The question is: what biaxial strain in the (10-10) plane brings the mean nearest-neighbour distance of SiC (P6_3mc) to 1.8916 Å, to within 0.0020 Å? The calculations use PET-MAD-S 1.6 in UPET. Only the following settings can be used in a run: -3, -1.5, 0, +1.5 and +3 %.

Starting at −1.5 %, the calculation gives 1.8679 Å. The next run uses 0 % and gives 1.8862 Å. This choice follows from two facts: the value so far is too low, and stretching a crystal usually moves its atoms apart.

That was a step in the right direction, though not far enough. At +1.5 %, further on, the result is 1.8908 Å. This is within the tolerance, so the search ends.